The minimum direct gap of SrSe (rock salt) is to reach 2.62 eV within 0.01 eV. The shear strain between [001] and [110] needed is found by calculations with PBE in FLEUR MaX-R8.1. Structures were relaxed beforehand with PBEsol. Calculations can be run at 0, +2.25, +4.5 and +6.75 % and at no other settings.

At 0 % the value is 2.73 eV. +4.5 % is tried next, as the first run, made at the outermost setting, came out too high and left settings on one side only. Result: 2.63 eV. That matches 2.62 eV within tolerance, and the search stops here, after two runs.